### The share of S replaced by Se at which CdZnS2 (P-4m2) attains a chosen density

Here the question is at which share of S replaced by Se the density of CdZnS2 (P-4m2) comes to 5.07 g/cm³ (within 0.05 g/cm³). Calculations with Stillinger-Weber in LAMMPS 22 Jul 2025 provide the answer. Runs are available at 0, 25, 50, 75 and 100 % and at no other settings.

Beginning at 25 %, we find 4.79 g/cm³. This is too low, and a single run does not tell us which way to go, so we made a second run at 50 %. It gives 5.06 g/cm³. This is within the tolerance of the target value, so the search ends here after two runs.